Calculations with PET-OMat-S+D3(BJ) in UPET are used to answer one question: at which share of Sn replaced by Ge does Sn3N4 (P6_3/m) reach a mean nearest-neighbour distance of 1.844 Å, within 0.006 Å? Runs can only be made at 0, 33.3, 66.7, 83.3 and 100 %.

A first calculation at 0 % gives 2.038 Å. The first setting tried was the outermost one available. The value it produced was too high. Only one direction is left open. The next run uses 66.7 % and returns 1.872 Å. The last two runs define a straight line. It meets the target at about 78 %, so we take the nearest setting, 83.3 %. The result is 1.857 Å. From the last two points, a straight line predicts the target at roughly 98 %. At 100 %, the nearest available setting, we get 1.842 Å. That value is near enough to the target, so we stop after four runs.